## A worked example: the ionisation energy of AlBPN (P3m1) as a function of the thickness of a film with (11-20) faces

Suppose we need the ionisation energy of AlBPN (P3m1) to be 5.21 eV, to within 0.02 eV. At which thickness of a film with (11-20) faces does that happen? Calculations with MS2 in VASP can tell us. As a preparation step, all crystal structures were relaxed with r2SCAN. You cannot pick any value you like here. Runs are possible at 6.3, 7.9, 9.5 and 11.1 Å, and at no other settings.

Starting at 7.9 Å, the result is 5.35 eV.

Since the result is too high and a single run cannot show the direction, we try 9.5 Å next, which gives 5.20 eV. Here the result matches the target of 5.21 eV within the tolerance, and the search ends.